We wish to determine the biaxial strain in the (100) plane for which NbV2MoO8 (Cmmm) has a volume per atom of 11.164 Å³, allowing a tolerance of 0.040 Å³. Each trial is a calculation with PBE, carried out in VASP. Only the settings -2, -1, 0, +1 and +2 % may be used for runs. Intermediate values are not accessible.

The first run, at 0 %, gives 10.873 Å³. Because stretching a crystal usually gives it more volume, a result that is too low tells us on which side of the current setting to look. The next run uses +2 % and yields 11.242 Å³. The target lies between the results at 0 % and +2 %. We therefore try +1 %, which lies between them, and obtain 11.057 Å³. The search ends without a suitable setting. The results for +1 % and +2 %, which are adjacent settings, lie on either side of 11.164 Å³, yet neither is within the tolerance. Of the two, +2 % comes closest, giving 11.242 Å³. Interpolating linearly between them, one would reach the target at about +1.6 %.